Finding a formation energy match among crystals that contain lanthanum

This search looks for a crystal among 9 crystals that contain lanthanum whose formation energy comes to -2.776 eV/atom, to within 0.100 eV/atom. Each is calculated in turn with PBEsol in VASP 6.6.1. Available beforehand: mean atomic mass for every candidate.

| candidate | mean atomic mass (u) |
|---|---|
| La4C4S3O (Cm) | 59.66 |
| Li2LaIn (Heusler) | 66.90 |
| LaPrCl6 (P-6) | 61.56 |
| La2TiCdO6 (Fm-3m) | 53.41 |
| La2AsO2 (I4/mmm) | 76.95 |
| LaYAl2O6 (P2_1/c) | 37.78 |
| La2Mg7Cd (C222) | 56.04 |
| LaScAlBiO6 (I-4) | 51.58 |
| LaCrPO (P4/nmm) | 59.47 |

Among crystals that contain lanthanum, earlier results link a higher mean atomic mass to a higher formation energy in most cases. The search uses this to pick the next candidate. Starting with LaPrCl6, the formation energy comes out as -2.414 eV/atom. The result is above target, so LaCrPO, with a lower mean atomic mass of 59.47 u, is next. It gives -1.923 eV/atom. Against expectation, LaCrPO lands further from the target. So mean atomic mass is not the only factor. Result too high. Next candidate LaScAlBiO6, mean atomic mass 51.58 u, lower than before. Result -2.898 eV/atom. Line through the last two results: mean atomic mass ≈ 52.57 u. Nearest candidate left is La2TiCdO6 at 53.41 u. It gives -2.745 eV/atom. This crystal meets the target within tolerance. The search stops here.